**Films that contain oxygen: finding a crystal by its electron affinity**

Here the target is an electron affinity of 2.358 eV, within 0.100 eV. There are 13 films that contain oxygen to choose from. We work through them one at a time with PW91 in GPAW. Before these calculations, each crystal structure had been relaxed with PBE. Below is the band gap for each candidate. These values come from earlier calculations.

```
candidate         crystal structure    film  band gap (eV)
Li2TaSbO6(11-20)                R-3   5.2 Å            2.4
SiO2(001)                    rutile   6.7 Å            2.1
Y2O3(0001)                     R-3c  10.1 Å            2.2
BaWO4(001)                   I4_1/a   6.5 Å            4.6
HfO2(100)                  P4_2/nmc  10.8 Å            3.7
Ga2Ge2O7(001)                  C2/c  13.9 Å            2.7
MgHf2O5(010)                   Cmcm  10.4 Å            3.6
Ga2O3(0001)                    R-3c   4.5 Å            2.3
AlInCu2O4(11-20)              P-3m1   7.8 Å            0.3
Zn3SO2(110)                  Cmc2_1  10.4 Å            1.7
LiBO2(110)                    I-42d   4.5 Å            5.0
SnO2(100)                      Pbcn   9.6 Å            0.9
NaLuO2(001)                I4_1/amd   5.0 Å            2.7
```

Earlier results for films that contain oxygen show a pattern. Those with a larger band gap mostly have a smaller electron affinity. This guides our choice.

First up is SnO2(100), with a result of 6.902 eV.

A larger band gap should bring the value down. So we try BaWO4(001), at 4.6 eV. The result is 2.343 eV.

This crystal meets the target of 2.358 eV. The search is complete.